Target: an effective hole mass of 0.66 mₑ, within 0.02 mₑ. Candidates: 15 crystals that contain gallium. Method: MS2 in GPAW 26.7.0, one candidate per run.

Values of band gap for each candidate, from earlier calculations, are listed below.

```
candidate,band gap (eV)
ScAl2GaN4 (P4mm),1.138
GaBN2 (P3m1),3.130
LiGaC (P6_3/mmc),1.370
GaSb (zinc blende),0.427
GaAlN2 (P-4m2),2.880
ScAlGaN3 (I4mm),1.197
AlGaCdTe4 (I-4),1.736
AlGaAg2Te4 (I-4),1.037
Cs2AlGaS4 (C2),3.769
Ga2CS (R3m),1.087
AlGa2P3 (I-4m2),1.963
Ga4SeC2S (I-4),1.667
GaIn2AsP2 (Imm2),0.943
AlGaInAsP2 (Pmm2),1.682
GaCuS2 (P6_3/mmc),0.805
```

In earlier results for crystals that contain gallium, band gap and effective hole mass mostly increase together. Candidates are chosen accordingly.

1. Cs2AlGaS4 is calculated first and gives 2.20 mₑ.
2. Too high. Moving to a smaller band gap, the next run is GaIn2AsP2 (band gap 0.943 eV), with a result of 0.17 mₑ.
3. The linear estimate is a band gap of about 1.625 eV. Among the candidates not yet calculated, Ga4SeC2S is closest with 1.667 eV. It gives 0.29 mₑ.
4. Since the value is below the target, AlGa2P3 is chosen next for its larger band gap of 1.963 eV. It yields 0.28 mₑ.
5. The result for AlGa2P3 does not follow the trend in band gap. The search is continued with this in mind. Since the value is below the target, GaAlN2 is chosen next for its larger band gap of 2.880 eV. It yields 0.49 mₑ.
6. The result falls short of the target. The next candidate has a larger band gap: GaBN2 (3.130 eV), which gives 0.65 mₑ.

With this result the target of 0.66 mₑ is met. This is the crystal sought.